## Searching among crystals of three elements for a target density

The task is to find which of 11 crystals of three elements has a density of 10.293 g/cm³, within 0.300 g/cm³. The density is calculated one candidate at a time with PBEsol in Quantum ESPRESSO. For each candidate, the mean atomic mass is already known, as listed below.

```
candidate	mean atomic mass (u)
ZnHgSe2 (P3m1)	106.0
Sn3Se2S (P-3m1)	91.0
HfCo2Sn (Heusler)	103.8
SrHCl (P4/nmm)	41.4
NiRuSi (half-Heusler)	62.6
Pt2SiGe (Pmc2_1)	122.7
Ge2PbTe3 (Immm)	122.5
Cs2ClF (P4/mmm)	80.1
ZrWSi (Ima2)	101.0
Cr2MoO9 (Cmmm)	28.7
TaSiSn (P3_212)	109.2
```

Among crystals of three elements, a higher mean atomic mass has mostly gone with a higher density in earlier results. I used that to guide the choice. The first candidate is Cr2MoO9, and its density comes out at 3.586 g/cm³. Too low, so the next choice is a crystal whose mean atomic mass is higher. That is ZrWSi, at 101.0 u, and it comes out at 10.301 g/cm³. This is close enough to the target of 10.293 g/cm³, so the search ends here, after two runs.